**Minimum direct gap across crystals that contain sulfur: a targeted search**

This experiment searches 9 crystals that contain sulfur for a minimum direct gap of 1.253 eV, with a tolerance of 0.060 eV. The minimum direct gap of each candidate is obtained separately with r2SCAN+D3(BJ) in the unnamed plane-wave code. Below is the known mean atomic mass of every candidate.

```
candidate  structure  mean atomic mass (u)
InS            P-6m2                    73
H9C12S2NO     P2_1/c                    10
ScGaAu2S4      P-3m1                    80
C4S3Br4          P-1                    42
Au2C2SN2O         Pm                    62
SnS2            Ibam                    61
MgS              R3m                    28
ZnAg2SiS4     Pmn2_1                    55
Ag2GeTeS2       Imm2                    80
```

Earlier results for crystals that contain sulfur show that those with a higher mean atomic mass mostly have a smaller minimum direct gap. This guides the choice of candidates.

The search starts with Au2C2SN2O, which gives 2.209 eV.

The result exceeds the target. The next candidate therefore has a higher mean atomic mass: ScGaAu2S4 (80 u), which gives 1.278 eV.

This crystal meets the target of 1.253 eV, which concludes the search after two runs.